# A search through crystals of space group Imm2 for a given bulk modulus

This search covers 11 crystals of space group Imm2. The goal is a bulk modulus of 46 GPa, within 1 GPa. Candidates are calculated one at a time with PBE in VASP.

The table below lists the formation energy of each candidate from earlier calculations.

```
candidate    formation energy (eV/atom)
Zn4CdTe4S                       −0.5036
Hg5Te3Se2                       −0.1737
AlGaInAs3                       −0.3398
Al2GaAsN2                       −0.6638
In3SbAs2                        −0.1902
Al3SbAs2                        −0.3606
Zn2CdTeS2                       −0.5950
Al2Ga2InSb5                     −0.1470
ZnHg2S3                         −0.3356
AlGa4SbAs4                      −0.3165
Ga3SbAs2                        −0.2676
```

Earlier data on crystals of space group Imm2 help here. In these, the bulk modulus is mostly lower where the formation energy is higher. This tells us which candidate to try.

Zn2CdTeS2 is calculated first. Its bulk modulus is 54 GPa. We are above the target. Next is Zn4CdTe4S, with a higher formation energy of −0.5036 eV/atom. Its result is 45 GPa. This crystal meets the tolerance. The search ends after two runs.